I looked among 10 crystals that contain aluminium for an effective electron mass of 0.354 mₑ, within 0.020 mₑ. The effective electron mass was calculated for one candidate after another, with vdW-DF-cx in SIESTA 5.4.2. For the structures I relied on a prior relaxation with r2SCAN.

The following table shows, for every candidate, the band gap known from earlier calculations.

```
candidate     structure  band gap (eV)
Sc3AlIn2N6           Cm            1.4
AlIn2As2P            Cm            0.7
Al2ClF5          I4/mmm            4.5
Al2GaInSbAs3         P1            0.4
Al3BP2N2          P-4m2            0.3
YAl3O6             C2/m            4.6
AlAu2BiO4         P-3m1            0.5
Al2Cl5F          I4/mmm            0.7
Sc3Al2InN6           Cm            1.2
ScAlN2               Cm            0.7
```

For crystals that contain aluminium, earlier results indicate that a larger band gap mostly goes with a larger effective electron mass, and I chose the candidates with this in mind. I started with Sc3AlIn2N6, which gives 0.486 mₑ. That is too high, so I turned next to a crystal with a smaller band gap: Al3BP2N2, whose band gap is 0.3 eV. It gives 0.368 mₑ. So this is the crystal that the search was meant to find, reached after two runs.